# Iron-doped crystals screened for a target change in volume per atom

Calculations with CHGNet 0.3.0+D3(BJ) in the chgnet package are used to identify which of 10 iron-doped crystals has a change in volume per atom of -1.17 %, to within 0.07 %. They are done one candidate at a time. The following table gives the distance to the site's neighbours of the candidates, as obtained in earlier calculations.

| candidate | crystal structure | defect | mean distance to neighbours (Å) |
|---|---|---|---|
| BaSrTi2O6 | Pmm2 | Fe-doped, cell of 40 atoms | 2.0325 |
| Al5BN6 | R3 | Fe-doped, cell of 48 atoms | 1.9180 |
| WMo3Se3S5 | Pm | Fe-doped, cell of 24 atoms | 2.3871 |
| GaIn3As4 | P-43m | Fe-doped, cell of 32 atoms | 2.2960 |
| BaZrO3 | cubic perovskite | Fe-doped, cell of 40 atoms | 2.0713 |
| KNiF3 | cubic perovskite | Fe-doped, cell of 30 atoms | 2.0530 |
| Ga4Te3S | P3m1 | Fe-doped, −2% biaxial strain in the (0001) plane, cell of 32 atoms | 2.4208 |
| Sr2NiWO6 | I4/m | Fe-doped, cell of 40 atoms | 2.0290 |
| KMnF3 | cubic perovskite | Fe-doped, cell of 40 atoms | 2.0889 |
| Mo2SeS3 | Imm2 | Fe-doped, cell of 24 atoms | 2.4057 |

Among iron-doped crystals, a larger distance to the site's neighbours has mostly been found together with a smaller change in volume per atom in earlier results. The search makes use of this.

The search opens with Fe-doped Sr2NiWO6. Its change in volume per atom is 0.08 %.

The result exceeds the target. The next candidate therefore has a larger distance to the site's neighbours: Fe-doped GaIn3As4 (2.2960 Å), which gives -1.22 %.

This agrees with the target of -1.17 % within the tolerance, which identifies the crystal sought after two runs.